Here we look for a share of Co replaced by Ru that brings the density of states near the Fermi level of Co3Ni2Si10 (Immm) to 0.308 states/eV per atom. The tolerance is 0.009 states/eV per atom. The runs use optB88-vdW in VASP. The structures used here come from an earlier relaxation with PBE. Pick from 0, 33.3, 66.7 and 100 %. Those are the only settings we can run.

Our first setting is 100 %. It gives 0.410 states/eV per atom.

Since the first setting was at the end of the list and gave a value that is too high, the remaining settings all lie on one side. We take 66.7 %. The result is 0.374 states/eV per atom.

The linear estimate from the last two runs is about 6 %. The nearest setting is 0 %. There we get 0.227 states/eV per atom.

A straight line through the last two points meets the target at roughly 37 %. So we try 33.3 % next. The result is 0.306 states/eV per atom.

That falls within the tolerance. We are done after four runs.